This search looks for the pressure that gives AlInAsP (Pmm2) a density of 4.21 g/cm³ ± 0.01 g/cm³. The runs are made with PBE in GPAW. Runs are possible only at 0, 0.5, 1 and 2 GPa.

The search starts at 0 GPa. The result is 4.15 g/cm³.

So far the value is too low. It is known that pressure raises the density. This points to 1 GPa as the next setting. The result is 4.21 g/cm³. This lies within the tolerance. The search ends after two runs.